PrO2 (fluorite): choice of pressure for a target density

For PrO2 (fluorite), the pressure is varied until the density comes within 0.020 g/cm³ of 7.306 g/cm³. All runs use PBEsol+U in the unnamed code. Calculations can be run at 0, 4, 8 and 12 GPa and at no other settings.

At 0 GPa, the first result is 7.139 g/cm³. The last result was too low. The choice of the next setting follows from the fact that pressure raises the density. That setting is 4 GPa. It yields 7.317 g/cm³. That is within the allowed distance from 7.306 g/cm³. The search is complete.